# Which thickness of a film with (10-10) faces brings CoPdO2 (R-3m) to the target density of states near the Fermi level?

We want the thickness of a film with (10-10) faces that brings the density of states near the Fermi level of CoPdO2 (R-3m) to 0.517 states/eV per atom, allowing 0.010 states/eV per atom either way. Calculations with r2SCAN in the unnamed code settle this. The settings we can compute are limited to 4.1, 5, 5.8 and 6.6 Å.

Our first run is at 5 Å and gives 0.553 states/eV per atom. This is above the target, and one point is not enough to show which way to move. A second run at 6.6 Å gives 0.396 states/eV per atom. Since the target falls between the runs at 5 Å and 6.6 Å, the next run is at 5.8 Å, in between. That gives 0.516 states/eV per atom. That is within the tolerance, so the search stops here.

Here is a summary of all the runs above, listed in the order we ran them.

| thickness (Å) | DOS within 0.2 eV of the Fermi level (states/eV per atom) |
|---|---|
| 5 | 0.553 |
| 6.6 | 0.396 |
| 5.8 | 0.516 |